The biaxial strain in the (001) plane at which the in-plane stress of Ni3Sn2Bi2 (C2/m) comes to 2.157 GPa, within 0.200 GPa, is sought. Calculations were performed with PBEsol in VASP. No settings other than -1.5, -0.75, +0.75 and +1.5 % were considered in the calculations.

The first run, at −0.75 %, gives −1.097 GPa. The next run used +1.5 %, which gave 2.043 GPa. This setting was chosen on the side indicated by physics, since more stretching needs more tensile stress and the preceding value was too low. This value lies within the tolerance, so the search was concluded after two runs.